Calculations with PBEsol in VASP 6.6.1 are used to find the strain along [100] under uniaxial stress at which the mean nearest-neighbour distance of Ta2O5 (C2/m) comes to 1.8778 Å, within 0.0004 Å. The choice of setting is confined to -2.4, -1.2, 0, +1.2 and +2.4 %, as runs cannot be performed anywhere else.

A first run was made at -2.4 %, giving 1.8736 Å. The value obtained so far is too low. Since stretching a crystal usually moves its atoms apart, the next run is made with -1.2 %, which gives 1.8756 Å.

The linear estimate based on the last two runs is about +0.1 %. Since 0 % is the nearest available setting, it was chosen, giving 1.8777 Å. The result lies within the tolerance of the target, and no further runs are made. In total, three runs were required.